For GeS (Pnma), the question is which number of layers brings the band gap to 1.528 eV, within 0.020 eV. Runs with vdW-DF in SIESTA 5.4.2 settle it. A word on the structures: they were relaxed with rVV10 before the calculations reported here. For this question the available settings are 1, 2, 3 and 4 layers, and the answer must be drawn from among them.

The first run, at 1 layer, gives 1.864 eV. The first run used a setting at one end of the available range, and its value came out too high. Only the settings on one side of it therefore remain, and the next is 2 layers, which gives 1.643 eV. The step was in the right direction but too short. A run further on, at 3 layers, gives 1.561 eV. We moved the right way, though not far enough, and so continue to 4 layers, which yields 1.518 eV. This lies within the tolerance of the target, so the search ends after four runs.

It is useful to see the whole sequence at once, and the table below gives each run in the order in which it was made.

| layers | band gap (eV) |
|---|---|
| 1 | 1.864 |
| 2 | 1.643 |
| 3 | 1.561 |
| 4 | 1.518 |